Searching over biaxial strain in the (0001) plane for a target in-plane stress in LiAsF6 (R-3)

The aim here is to find the biaxial strain in the (0001) plane that gives LiAsF6 (R-3) an in-plane stress of −0.57 GPa, within 0.05 GPa. I ran the calculations with PBEsol in SIESTA. The available settings are -1.6, -0.8, +0.8 and +1.6 %. No runs are possible between or beyond these values.

I started at +1.6 %, which gave 0.48 GPa. The current value is too high. More stretching needs more tensile stress, so I chose +0.8 % as the next setting. It gave 0.27 GPa. A straight line through the last two runs reaches the target at about −2.40 %. The nearest setting available is −1.6 %, and it gave −0.56 GPa. Since this lies within the tolerance, no further runs were needed. The search took three runs in total.